This search targets a lattice parameter b of 3.5663 Å, within 0.0060 Å, for NiGe (Pnma). The variable is the share of Ni replaced by Pd, and r2SCAN calculations in the unnamed plane-wave code supply each value. Only the settings 0, 25, 50, 75 and 100 % enter the calculations, so the answer must come from among them.

At 25 %, the first calculation yields 3.4920 Å.

We need a second point to find the direction, as the result is too low. At 0 %, the calculation yields 3.4455 Å.

A straight line through the last two runs reaches the target at about 65 %. The nearest available setting is 75 %, and it gives 3.5462 Å.

The two most recent runs define a straight line that meets the target at about 90 %. The run at 100 %, the nearest available setting, gives 3.5682 Å.

This is within the tolerance of the target value, so the search ends.